One by one, 12 films that contain zinc are calculated with HSE06 in VASP 6.6.1, with the goal of finding an ionisation energy of 4.027 eV within 0.100 eV. The crystal structures entering these calculations had been relaxed with PBEsol in a prior step.

For each candidate, the table below lists the band gap obtained in earlier calculations.

| candidate | crystal structure | film | band gap (eV) |
|---|---|---|---|
| MgZnO2(11-20) | P3m1 | 9.8 Å | 3.766 |
| MgZnHg3Te5(100) | Imm2 | 9.1 Å | 1.723 |
| ZnCd3Se3S(010) | Cm | 10.4 Å | 2.552 |
| Zn2TeSe(110) | – | 8 Å, Te at the surface | 2.610 |
| Zn2CdTe2Se(11-20) | P3m1 | 6.4 Å | 2.498 |
| ZnBe3Se2S2(11-20) | R3m | 5.4 Å | 2.850 |
| Mg2ZnO3(10-10) | P-3m1 | 5.2 Å | 2.724 |
| Mg5Zn3Hg2O10(001) | – | 11 Å, Hg at the surface | 0.802 |
| ZnCdSnO4(010) | – | 10 Å, Zn at the surface | 2.535 |
| RbKZn2P2(11-20) | – | 8 Å, Rb at the surface | 2.045 |
| Zn3CdHgS5(11-20) | R3m | 3.9 Å | 3.176 |
| Mg2ZnCdO4(11-20) | P3m1 | 8.3 Å | 3.063 |

The choice of candidates is guided by earlier results for films that contain zinc, in which a larger band gap usually came with a higher ionisation energy. We begin with Mg2ZnCdO4(11-20), for which the calculation gives 6.625 eV. This is too high, so a crystal with a smaller band gap is chosen next: MgZnHg3Te5(100), with a band gap of 1.723 eV. It gives 5.554 eV. Since the value is too high, we move to a crystal with a smaller band gap, namely Mg5Zn3Hg2O10(001) at 0.802 eV. Its result is 3.982 eV. This crystal is therefore the one being looked for, and the search stops.